# Determination of the pressure at which Pb2TeSe (R-3m) attains a target band gap

The aim was to find the pressure for which the band gap of Pb2TeSe (R-3m) equals 0.33 eV to within 0.01 eV. To this end, WC calculations were run with ABINIT. Structural relaxation had been performed with PBEsol before the calculations reported here. The accessible settings are restricted to 0, 0.5, 1 and 2 GPa, and no runs are possible at any other value.

The first run, at 0 GPa, gave 0.39 eV. A value above the target was obtained in the first run, which used a setting at one end of the range. The search is therefore continued on the one remaining side, with 0.5 GPa. The result is 0.36 eV. According to a straight line through the last two runs, the target lies at about 1.00 GPa. The closest setting available, 1 GPa, gave 0.33 eV. The tolerance is met, and the search is concluded with three runs in total.